## Adjusting the biaxial strain in the (001) plane to set the strain normal to the plane of Sr2NbAlO6 (P4/mmm)

At which biaxial strain in the (001) plane does the strain normal to the plane of Sr2NbAlO6 (P4/mmm) reach -1.066 %, within 0.100 %? Calculations with CHGNet 0.3.0+D3(BJ) in the chgnet package answer this. We are restricted to the settings -1.6, -0.8, +0.8 and +1.6 %, since these are the only ones for which calculations can be run.

The first run, at +0.8 %, gives -0.557 %. The value so far is too high. Since a crystal that is stretched in a plane usually gets thinner across it, the next setting lies on the side that corrects this, and it is +1.6 %. It gives -1.046 %. That is within the tolerance, and the search stops here.